### Density of InAlN2 (R3m) versus pressure: search for a target value

For InAlN2 (R3m), the pressure giving a density of 5.43 g/cm³ (within 0.01 g/cm³) is determined by WC calculations in SIESTA. Only the settings 0, 1.5, 3 and 6 GPa are accessible to the calculations.

A first run at 0 GPa gives 5.38 g/cm³. As the value is too low and pressure raises the density, the next run uses 3 GPa. The result is 5.48 g/cm³. By linear estimate from the last two runs, the target lies at about 1.5 GPa. The run at 1.5 GPa, the nearest setting available, gives 5.43 g/cm³. This satisfies the target within tolerance, and the search ends.